Tuning the density of HfTi2VO8 (Cmmm) by strain along [100] under uniaxial stress

This memo records a search for the strain along [100] under uniaxial stress at which HfTi2VO8 (Cmmm) reaches a density of 5.814 g/cm³, give or take 0.007 g/cm³. All runs use PBEsol in VASP. Runs are available only at -1.6, -0.8, 0, +0.8 and +1.6 %.

The first run, at 0 %, gives 5.877 g/cm³. It is known that stretching a crystal usually lowers its density. The value I have is too high, so I stepped to +0.8 % on the appropriate side and obtained 5.844 g/cm³. A linear estimate from the last two points puts the target near +1.53 %. I ran the closest setting, +1.6 %, and got 5.811 g/cm³. The result is within tolerance of the target, so no further runs are needed. Total: three runs.